# Searching crystals of space group R3m that contain sulfur for a given volume per atom

Which of these 12 crystals of space group R3m that contain sulfur has a volume per atom of 24.0 Å³, within 0.4 Å³? We find out by calculating one candidate after another with r2SCAN in the unnamed plane-wave code. The mean atomic mass is known for all candidates. Here it is:

<table>
<tr><th>candidate</th><th>mean atomic mass (u)</th></tr>
<tr><td>Be3HgTe2S2</td><td>68.4</td></tr>
<tr><td>Zn5TeSeS3</td><td>63.0</td></tr>
<tr><td>MgGaInS4</td><td>48.2</td></tr>
<tr><td>HfTeS</td><td>112.7</td></tr>
<tr><td>NbTeS</td><td>84.2</td></tr>
<tr><td>VWCS</td><td>69.7</td></tr>
<tr><td>Cd5Te2Se2S</td><td>100.7</td></tr>
<tr><td>ScAgS2</td><td>54.2</td></tr>
<tr><td>Zn3Cd2SeS4</td><td>62.8</td></tr>
<tr><td>ZnS</td><td>48.7</td></tr>
<tr><td>Be3CdSeS3</td><td>39.3</td></tr>
<tr><td>Hf4SeS7</td><td>84.8</td></tr>
</table>

In earlier results for crystals of space group R3m that contain sulfur, mean atomic mass and volume per atom mostly rise together: a higher mean atomic mass, a larger volume per atom. That tells us where to look. We start with Zn3Cd2SeS4, which gives 22.5 Å³. Below target. Next is VWCS, with a higher mean atomic mass of 69.7 u. Result: 12.3 Å³. The result for VWCS moved away from the target, against the rule of thumb. So the mean atomic mass is not all that counts. The search goes on. Since that is too low, we pick a crystal with a higher mean atomic mass, namely HfTeS at 112.7 u. It gives 27.6 Å³. A linear estimate puts the required mean atomic mass at about 102.6 u. Among the remaining crystals Cd5Te2Se2S, at 100.7 u, is nearest. Its result is 30.6 Å³. Cd5Te2Se2S went the wrong way, against the rule of thumb. The mean atomic mass does not decide everything. We continue. Since that is too high, we pick a crystal with a lower mean atomic mass, namely NbTeS at 84.2 u. It gives 24.2 Å³. That settles it. This crystal is the one looked for.